# Crystals that contain sulfur screened by density

Goal: a density of 4.98 g/cm³, with a tolerance of 0.10 g/cm³. Candidates: 13 crystals that contain sulfur. Method: PBE in VASP 6.6.1, one crystal per run.

Each candidate comes with a known mean atomic mass, as follows:

```
candidate   structure  mean atomic mass (u)
Zr2InS3         P-3m1                    66
MgHg3Pb2S6     P4/mmm                   103
Cu4AgAs3S4         Pm                    60
BaSeS              Cc                    83
Zn3Cd5S8           Cm                    63
Zn3SeS2          Imm2                    57
Sr2ZnWS6        Fm-3m                    62
Nb2AlAsS4       P-3m1                    52
AlGaIn2S6       P-6m2                    52
HgS            P3_121                   116
HfReTe2S2        Imm2                   114
Cd3CoSe3S        Amm2                    83
Cu6SeS5          P3m1                    52
```

Among crystals that contain sulfur, those with a higher mean atomic mass mostly have a higher density, according to earlier results. The choice follows that.

1. The first candidate is Nb2AlAsS4. Its density comes out as 4.58 g/cm³.
2. Too low. A crystal with a higher mean atomic mass comes next: Zn3SeS2, at 57 u. It gives 4.41 g/cm³.
3. The rule of thumb fails for Zn3SeS2, whose result drifted from the target. More than mean atomic mass is at work. To bring the value up, the next candidate has a higher mean atomic mass: Zn3Cd5S8 (63 u). It returns 4.44 g/cm³.
4. The last result is below the target, so the search moves to a higher mean atomic mass. Zr2InS3, with 66 u, gives 4.92 g/cm³.

This is the crystal that was looked for.